### Selection of a crystal with a prescribed electron affinity from films with (11-20) faces

The aim is to identify, among 12 films with (11-20) faces, a crystal whose electron affinity is 3.4 eV to within 0.1 eV. Candidates are calculated one after another with PBE using the unnamed plane-wave code. The band gap of each candidate is known from earlier calculations and is listed below.

| candidate | crystal structure | film | band gap (eV) |
|---|---|---|---|
| MgS2(11-20) | R-3m | 10.0 Å | 1.02 |
| MgZnSe2(11-20) | R3m | 4.1 Å | 2.73 |
| InCuO2(11-20) | R-3m | 8.4 Å | 0.21 |
| MgZnCdO3(11-20) | P3m1 | 6.3 Å | 0.99 |
| CaClF(11-20) | P6_3/mmc | 7.9 Å | 5.30 |
| AlInO3(11-20) | R3m | 9.8 Å | 1.30 |
| ZnGeN2(11-20) | R3m | 4.8 Å | 0.58 |
| GaInBAs3(11-20) | P3m1 | 7.9 Å | 0.67 |
| Zn3GeO4(11-20) | R3m | 6.8 Å | 0.80 |
| In2BSb2P(11-20) | P3m1 | 4.2 Å | 1.12 |
| ScInCdO4(11-20) | R3m | 7.0 Å | 1.51 |
| SnPbTeS(11-20) | R3m | 6.6 Å | 0.47 |

In earlier results for films with (11-20) faces, the electron affinity was mostly smaller when the band gap was larger. This tendency is used to select among the candidates.

The first calculation, for AlInO3(11-20), yields 4.4 eV.

As the result exceeds the target, the next candidate should have a larger band gap. MgZnSe2(11-20), with 2.73 eV, yields 3.4 eV.

The result is close enough to 3.4 eV, so this is the crystal that was looked for. The search took two runs.